The task is to find the pressure at which Si3GeO8 (Immm) has a band gap of 4.247 eV. A deviation of 0.020 eV is allowed. Each run is a calculation with optB88-vdW, done in VASP. The crystal structures were relaxed beforehand with PBEsol. Only the following settings can be computed: 0, 2, 4, 6 and 8 GPa.

Start with 0 GPa. The calculation returns 3.974 eV. Step 2. The value from the first run is too low. That run used an end setting, so all remaining settings lie on one side of it. We take 2 GPa next. The result is 4.065 eV.

The last two runs define a straight line. On it, the target lies at roughly 6.0 GPa. The closest setting we can use is 6 GPa, which gives 4.242 eV. The result lies within the tolerance. We are done after three runs.